**Tuning the mean nearest-neighbour distance of Na4SiGeO6 (Cm) through the pressure**

For Na4SiGeO6 (Cm), the pressure is to be found at which the mean nearest-neighbour distance comes to 1.860 Å, with a tolerance of 0.002 Å. The runs are done with PBE in the unnamed plane-wave code. Runs can be performed at the following settings only: 0, 3, 6 and 9 GPa.

First, 0 GPa is tried. This gives 1.896 Å.

Because pressure usually brings the atoms closer together, a value that is too high indicates on which side the next setting should lie. The setting 6 GPa was taken and yielded 1.860 Å. The target of 1.860 Å is reached within the tolerance. No further settings were tried.